Search among crystals of space group R3 for a target Debye temperature

Among 12 crystals of space group R3, we looked for a Debye temperature of 451 K to within 10 K, calculating one candidate at a time with PET-OMAD-S in UPET 0.3.1.

Earlier calculations had given the mean nearest-neighbour distance for every candidate, as shown in the following table.

| candidate | mean nearest-neighbour distance (Å) |
|---|---|
| Li2HfMoO6 | 1.9357 |
| Mg2TiGeSe6 | 2.5546 |
| Co3PtSi4 | 2.3416 |
| BaSr2Al3Ge3H3 | 2.1303 |
| Si13C | 2.1900 |
| Ru4Si3Pb | 2.4376 |
| RuMo3Ge4 | 2.4766 |
| Y2Sc3GaN6 | 2.0861 |
| MgZnGe2O6 | 1.9018 |
| Mg2SiGeSe6 | 2.4660 |
| Pd4Te5Se3 | 2.6444 |
| Pd4Si3Ge | 2.5577 |

Earlier results had shown that, for crystals of space group R3, the mean nearest-neighbour distance and Debye temperature mostly move in opposite directions, a larger mean nearest-neighbour distance going with a lower Debye temperature. This informed the choice.

1. We started with Si13C, which gave 620 K.
2. Since the result was too high, we chose RuMo3Ge4, with a larger mean nearest-neighbour distance (2.4766 Å). Its result was 433 K.
3. Joining the last two results by a straight line gave a mean nearest-neighbour distance of about 2.4490 Å. We took Ru4Si3Pb, the nearest remaining candidate at 2.4376 Å, and got 377 K.
4. This went the wrong way for Ru4Si3Pb, contrary to the rule of thumb. Clearly the mean nearest-neighbour distance did not account for everything, and the search continued. Since the result was too low, we chose Co3PtSi4, with a smaller mean nearest-neighbour distance (2.3416 Å). Its result was 455 K.

It was within the tolerance, so this crystal was the one sought and the search stopped.